**Screening of crystals that contain chlorine for a target volume per atom**

Sought: a crystal, out of 13 crystals that contain chlorine, whose volume per atom is within 0.900 Å³ of 27.821 Å³. Method: r2SCAN. Program: VASP. One candidate per run. The mean atomic mass of each candidate is already known:

```
candidate    structure  mean atomic mass (u)
K3NaCuCl6         R-3m                 37.87
Cs2SnBr5Cl        I4mm                 91.06
CsRbLiInCl6        R3m                 55.28
RbTlCl3          Fm-3m                 79.24
Cd2AsCl            R3m                 83.80
CsRbGe2Cl6          Pm                 57.63
InCl              Cmcm                 75.13
Cs6S2ICl         P-6m2                102.39
Ca3BiCl3         Pm-3m                 62.22
Li6NCl3           I4/m                 16.20
Rb2ICl          P4/mmm                 83.32
MnH4Cl2O2         C2/m                 17.99
Na3YCl6            R-3                 37.06
```

Among crystals that contain chlorine, a higher mean atomic mass mostly goes with a larger volume per atom, according to earlier results. The choice of the next candidate follows this trend.

The first candidate is Na3YCl6. Its volume per atom comes out as 26.260 Å³. The value is below the target. The next candidate, K3NaCuCl6, has a higher mean atomic mass (37.87 u) and gives 28.076 Å³. With a deviation from 27.821 Å³ inside the tolerance, this crystal is the one sought.